For Zn4CdO5 (Cm) we are looking for the biaxial strain in the (001) plane that gives a density of 5.984 g/cm³, with a tolerance of 0.006 g/cm³. The calculations use PBEsol in VASP. Keep in mind that runs are possible only at -1.6, -0.8, 0, +0.8 and +1.6 %, and at no other setting.

At +1.6 %, our first calculation comes out at 5.933 g/cm³. The value so far is too low. We know that stretching a crystal usually lowers its density, so the next setting should be on the side this points to. That is +0.8 %, and it gives 5.956 g/cm³. A straight line through the last two runs reaches the target at about -0.17 %. The nearest setting we can use is 0 %, and it gives 5.982 g/cm³. That is within the tolerance of the target, so the search ends here.